Target: a density of 5.66 g/cm³ ± 0.01 g/cm³ for ZnCd3Te4 (Amm2). Runs with AM05 in SIESTA 5.4.2 vary the share of Te replaced by Se until the target is met. Runs are possible only at 0, 25, 50, 75 and 100 %.

At 25 %, the first result is 5.77 g/cm³. This exceeds the target, but one result cannot say which way to move. A second run at 50 % gives 5.73 g/cm³.

The last two runs, joined by a straight line, point to about 94 %. The next run, at 100 %, the nearest available setting, gives 5.59 g/cm³. A straight line through the last two runs reaches the target near 75 %. The nearest available setting is 75 %, which gives 5.66 g/cm³. This meets the target of 5.66 g/cm³ within the tolerance, and the search stops.